We search 12 crystals of space group P3m1 for one with a band gap of 2.9 eV to within 0.1 eV, running PBEsol calculations in ABINIT 10.8.3 one candidate at a time.

Earlier work has given us the mean nearest-neighbour distance for all candidates, shown in the following table.

| candidate | mean nearest-neighbour distance (Å) |
|---|---|
| Si3SnC4 | 1.90 |
| Hg2TeS | 2.62 |
| HfTaC | 2.21 |
| Al2BN3 | 1.72 |
| AlBN2 | 1.64 |
| Cd2TeS | 2.60 |
| Zn3HgSe2S2 | 2.38 |
| Ti3Ta2Nb3C4 | 2.15 |
| LuCuIN | 2.16 |
| YAlO3 | 1.96 |
| Ga2InP3 | 2.38 |
| MgCd5Se4S2 | 2.57 |

We let earlier results for crystals of space group P3m1 guide the choice. In those, the ones with a larger mean nearest-neighbour distance mostly have a smaller band gap.

1. For Si3SnC4, the first candidate, we obtain 1.0 eV.
2. The value falls short, so we look for a smaller mean nearest-neighbour distance. AlBN2 has 1.64 Å and gives 4.0 eV.
3. Drawing a straight line through the two latest results suggests a mean nearest-neighbour distance of about 1.74 Å. The closest remaining candidate is Al2BN3 (1.72 Å), which gives 2.9 eV.

This crystal is the one we were looking for, and the search stops here.